Our question concerns AlSb (zinc blende): what pressure brings its density to 4.390 g/cm³, give or take 0.020 g/cm³? To find out, we run r2SCAN calculations in VASP. The calculations in this exercise can only be run at the following settings: 0, 1.5, 3 and 4.5 GPa.

The first calculation, at 0 GPa, yields 4.179 g/cm³. Since the value is too low and pressure raises the density, there is no need to test settings on the other side. The next run, at 3 GPa, produces 4.387 g/cm³. This lies within the tolerance of the target, so the search ends here.